To locate the biaxial strain in the (001) plane that brings the band gap of Zn2SnO4 (Pbam) to 2.97 eV (tolerance 0.01 eV), we carried out a series of HSE06@PBE calculations with GPAW. These calculations were performed on structures relaxed earlier with r2SCAN. Calculations are available only at the following settings: -0.5, 0, +0.5 and +1 %.

The first setting, 0 %, gives a value of 3.01 eV. This is too high, and since the direction of change is not yet known, a second run was made at +0.5 %. It gives 2.97 eV. The tolerance is thus satisfied, and the search terminates after two runs.